This search looks for the strain along [11-20] under uniaxial stress that gives ZrTiN2 (R-3m) a Fermi velocity of 6.569 ×10⁵ m/s. The tolerance is 0.004 ×10⁵ m/s. Each run uses PBE in Quantum ESPRESSO. Settings are fixed in advance. They are -3.6, -2.4, -1.2 and 0 %, and runs are possible at these only.

At 0 %, the first calculation gives 6.508 ×10⁵ m/s.

No setting lies past the one used first. That first value was too low. The search can therefore move in one direction only. It moves to -1.2 %, which gives 6.566 ×10⁵ m/s.

This is within the tolerance. The search ends.